Target: a density of 12.228 g/cm³ for WMoN2 (P-6m2), within 0.030 g/cm³. Setting varied: biaxial strain in the (0001) plane. Method: PBE in VASP 6.6.1. Keep in mind that the calculations are available at -2, -1, 0, +1 and +2 % and at no other settings.

Run 1 is at 0 % and yields 12.392 g/cm³.

The current value is too high, and stretching a crystal usually lowers its density. This points to +1 % as the next setting. The run gives 12.231 g/cm³.

This is acceptably close to the target of 12.228 g/cm³, so the search is complete.